Calculations with PBE, performed with VASP 6.6.1, are used to establish at which biaxial strain in the (001) plane the minimum direct gap of SiGeN2O (Cm) comes to 3.11 eV within 0.03 eV. The settings open to calculation are restricted to -1.5, 0, +1.5 and +3 %.

The starting point is 0 %, for which 3.28 eV is found. The result lies above the target, and one run does not indicate the direction of change. A second run is therefore made at −1.5 %, giving 3.48 eV. From a straight line through the two most recent results, the target is expected at about +1.3 %. At +1.5 %, the closest setting available, 3.11 eV is obtained. The tolerance is thereby met, and no further runs are needed.